On the shear strain between [110] and [001] required for a prescribed minimum direct gap of BaSnO3 (cubic perovskite)

For BaSnO3 (cubic perovskite), the shear strain between [110] and [001] is sought at which the minimum direct gap comes to 1.246 eV, with a tolerance of 0.008 eV. The runs are rMS-RPBEl calculations performed in VASP 6.6.1. The set of settings at which runs are possible is limited to 0, +1.5, +3 and +4.5 %.

The search begins at 0 %, where the value is 1.293 eV.

The search began at an extreme of the available settings. The value obtained there was too high, which leaves only settings on one side. Of these, +1.5 % is taken next and gives 1.246 eV. With this result inside the tolerance, the search ends.